Controlling the birefringence of LiInO2 (I4_1/amd) with the biaxial strain in the (001) plane

We want to find the biaxial strain in the (001) plane at which the birefringence of LiInO2 (I4_1/amd) reaches 0.004, within 0.003. To answer this, we run PBEsol calculations in VASP. The settings open to us are limited to -3, -1.5, 0, +1.5 and +3 %, so only these can be considered.

Our starting point is 0 %. There the result is -0.011. This is too low, and a single run does not tell us which way to go, so we make a second run at +3 %. It gives -0.040. Fitting a straight line to the last two points, we expect the target at roughly -1.6 %. The closest available choice, -1.5 %, yields 0.005. The result is within the tolerance of the target value, so no further runs are needed. In total the search took three runs.

Let us collect the runs from this section in one table, keeping the order in which they were done.

| strain (%) | birefringence, extraordinary less ordinary index |
|---|---|
| 0 | -0.011 |
| 3 | -0.040 |
| -1.5 | 0.005 |